Out of 8 crystals that contain sodium, I want one whose effective electron mass comes to 0.692 mₑ within 0.020 mₑ. The calculations use r2SCAN+D3(BJ) in GPAW 26.7.0, and I do them for one candidate at a time. The crystal structures were relaxed beforehand with PBEsol.

The table below lists the band gap of each candidate from earlier calculations.

```
candidate  structure  band gap (eV)
Na2CuBr3       P-3m1            2.0
NaLiCO3         C2/m            5.1
Na4SeS          Pmmn            2.8
Na6BiP         P-6m2            0.4
Na3LiC2O6         Cm            4.6
Na2GeO3       Cmc2_1            3.7
NaLi3C2O6       C2/m            4.9
Na2CO3          C2/m            4.8
```

My choice follows a trend from earlier results for crystals that contain sodium: a larger band gap mostly means a larger effective electron mass.

1. For Na4SeS, the first candidate, I get 0.283 mₑ.
2. Below the target, so next comes NaLiCO3, whose band gap is larger at 5.1 eV. It gives 0.684 mₑ.

That matches the target of 0.692 mₑ, and the search ends after two runs.